## A crystal with a chosen substitution energy from among cadmium-doped crystals

Using VASP with PBE, we calculate the substitution energy of 9 cadmium-doped crystals, one at a time, until one reaches 0.6 eV within 0.1 eV. From earlier calculations, the candidates have the following values of distance to the site's neighbours.

\begin{tabular}{lrrr}
\hline
candidate & crystal structure & defect & mean distance to neighbours (Å) \\
\hline
AlIn5P6 & Pm & Cd-doped, cell of 24 atoms & 2.560 \\
Al3Pd2 & P-3m1 & Cd-doped, cell of 30 atoms & 2.699 \\
LiNbO3 & R-3 & Cd-doped, cell of 40 atoms & 2.314 \\
InNi3Bi & P-6m2 & Cd-doped, cell of 30 atoms & 2.796 \\
Na3WN3 & Cc & Cd-doped, cell of 28 atoms & 2.359 \\
Al3GaIn2N6 & P3m1 & Cd-doped, cell of 48 atoms & 2.205 \\
ZnHg2Te3 & Imm2 & Cd-doped, cell of 30 atoms & 2.860 \\
ZnBeO2 & P3m1 & Cd-doped, cell of 36 atoms & 2.129 \\
Ga2CuAgSe4 & I-4 & Cd-doped, cell of 32 atoms & 2.687 \\
\hline
\end{tabular}

In earlier results for cadmium-doped crystals, candidates with a larger distance to the site's neighbours were mostly those with a lower substitution energy. This informs which one we try next. Our first calculation, for Cd-doped Al3Pd2, yields 1.3 eV. To bring the value down, the search moves to a larger distance to the site's neighbours and takes Cd-doped ZnHg2Te3 (2.860 Å), which gives 0.0 eV. The last two results point, on a straight line, to a distance to the site's neighbours of about 2.786 Å. The nearest remaining crystal is Cd-doped InNi3Bi, with 2.796 Å, giving 0.6 eV. With this result the crystal meets the target of 0.6 eV, and we stop after three runs.